Search over thickness of a film with (010) faces for a target band gap of MgCd3Se2S2 (Cm)

The task was to determine at which thickness of a film with (010) faces MgCd3Se2S2 (Cm) has a band gap of 1.90 eV to within 0.02 eV. I answered it with PBEsol runs in VASP. The available settings are limited to 4.2, 6.3, 8.4 and 10.5 Å, and I have no runs at any other value.

I began with a run at 10.5 Å, which gave 1.68 eV.

Because the first result was too low at the extreme setting, only one side of the range is left to search. I took 8.4 Å next and obtained 1.84 eV.

The last step went the right way but not far enough, so I ran 6.3 Å next. It gave 1.90 eV.

The result lies within the tolerance of the target, so no further runs are needed.